### Worked example: the thickness of a film with (10-10) faces at which InN (wurtzite) reaches a given band gap

At what thickness of a film with (10-10) faces does the band gap of InN (wurtzite) reach 0.437 eV, to within 0.030 eV? We answer this with calculations using PBEsol in GPAW. All geometries were taken from earlier relaxations with PBE. Runs are available at 6.2, 9.3, 12.4 and 15.5 Å only, so the answer must be sought among these settings.

The opening run is made at 12.4 Å, and it returns 0.284 eV.

Too low so far. To learn which way the value moves, we add a run at 9.3 Å, which yields 0.424 eV. We are within the tolerance, so the search is complete.